Calculations with SevenNet-0 in SevenNet determine the strain along [010] under uniaxial stress that brings the transverse strain of Ni2SiGe (P2_1/m) to −0.891 % within 0.100 %. Only the settings -2, -1, +1 and +2 % are available for runs.

The first run, at −2 %, gives 0.952 %.

Current value: too high. Because a crystal that is stretched in one direction usually shrinks across it, the search moves to −1 % and obtains 0.468 %.

By a straight line through the last two runs, the target lies at about +1.8 %. Run at +2 %, the nearest available: −0.952 %.

The search is complete after three runs, as this result lies within tolerance.